Search over thickness of a film with (0001) faces for a target minimum direct gap in SiO2 (P3_121)

The question for this part of the work was at what thickness of a film with (0001) faces the minimum direct gap of SiO2 (P3_121) comes to 3.61 eV, within 0.01 eV. We answered it with PBEsol calculations in Quantum ESPRESSO. The set of settings we were able to run comprises 5.5, 7.3, 9.1 and 10.9 Å and nothing else.

We began at 10.9 Å and obtained 3.80 eV.

Since the first result was too high and had come from a setting at the edge of the range, every remaining candidate lay on a single side of it. The search moved to 9.1 Å, and this run gave 3.76 eV.

Since the previous step moved the right way without reaching the target, the next run was placed further on, at 7.3 Å, giving 3.65 eV.

The last step went in the right direction but not far enough, so we continued further to 5.5 Å, which gave 3.62 eV.

That is close enough to the target of 3.61 eV, and no further runs were needed.